### Crystals that contain tin: selection by linear thermal expansion coefficient at 300 K

Which of 15 crystals that contain tin has a linear thermal expansion coefficient at 300 K of 8.96 ×10⁻⁶/K, within 0.70 ×10⁻⁶/K? Candidates are calculated one by one with PBEsol in Quantum ESPRESSO 7.5.

Shear modulus of the candidates, from earlier calculations:

```
candidate  structure  shear modulus (GPa)
SnPbTe2       P4/mmm                 29.3
YAg2Sn       Heusler                 19.6
Sn3PbO8         Immm                 73.9
IrSn2       fluorite                 36.9
Sr6SnPbO2      Fm-3m                 38.5
MgAgPdSn       F-43m                 26.9
Si2GeSnO8       Cmmm                144.3
SnPb3Te4       Pm-3m                 28.2
Sr3SnO         Pm-3m                 39.2
Nb6SnSb         Pm-3                 67.0
LiPd2Sn      Heusler                 24.8
PtSn       NiAs type                 47.8
SiSn2       I4_1/amd                 36.2
SnO2            Pa-3                106.0
Li2AgSn        F-43m                 27.4
```

Guide for the selection: in earlier results for crystals that contain tin, shear moduli and linear thermal expansion coefficients at 300 K mostly move in opposite directions.

Starting point Sr6SnPbO2, result 15.67 ×10⁻⁶/K.

The result is above target, so Sn3PbO8, with a higher shear modulus of 73.9 GPa, is next. It gives 3.98 ×10⁻⁶/K.

Line through the last two results: shear modulus ≈ 58.8 GPa. Nearest candidate left is Nb6SnSb at 67.0 GPa. It gives 7.09 ×10⁻⁶/K.

Result too low. Next candidate PtSn, shear modulus 47.8 GPa, lower than before. Result 9.30 ×10⁻⁶/K.

That matches the target of 8.96 ×10⁻⁶/K, so this crystal is the answer. Search closed after four runs.